Finding the pressure that gives LaPb3 (Cu3Au type) a chosen Grüneisen parameter

We seek the pressure at which LaPb3 (Cu3Au type) has a Grüneisen parameter of 1.96, to within 0.01, and we use PBEsol in VASP to find it. We can run the calculation only at 0, 2, 4 and 8 GPa.

The first run, at 0 GPa, gives 2.02.

An extreme setting starts the search, and its result exceeds the target. This leaves candidates on one side only. Among them, 4 GPa comes next and gives 1.89.

The last two runs, joined by a straight line, point to roughly 1.8 GPa. We choose 2 GPa, the nearest available setting, and find 1.96.

With this value inside the tolerance, the search stops. It takes three runs in all.